The aim is to find the biaxial strain in the (001) plane at which Hf2Ge (I4/mcm) has a density of 12.431 g/cm³, within 0.040 g/cm³. Method: PET-OMAD-S in UPET 0.3.1. The available settings are -2.4, -1.2, 0, +1.2 and +2.4 %, and no others can be run.

A run at -1.2 % yields 12.802 g/cm³. The current value is too high. It is known that stretching a crystal usually lowers its density. This points to +1.2 %, and the run there gives 12.432 g/cm³. That result is close enough to 12.431 g/cm³. The search stops after two runs.